Which of these 9 crystals of space group C2/m has a band gap of 2.75 eV? We accept anything within 0.10 eV and check candidates one by one with LDA calculations in CP2K. The mean atomic mass is known for each crystal on the list:

```
candidate   mean atomic mass (u)
CaMg2Hg3O6                  65.5
Ca5SeS4                     40.8
SnH4N2F2                    21.0
MnPTe3                      93.7
InTe                       121.2
SiSnPb                     118.0
TiO2                        26.6
Sb2Te3                     125.3
Al2GaCu3O6                  34.2
```

Earlier results for crystals of space group C2/m show that those with a higher mean atomic mass mostly have a smaller band gap, and we use this to guide the choice.

We begin with Ca5SeS4. The calculation gives 1.97 eV. As the result falls short of the target, TiO2, with a lower mean atomic mass of 26.6 u, is calculated next and gives 2.78 eV. This is the one, so we stop the search here.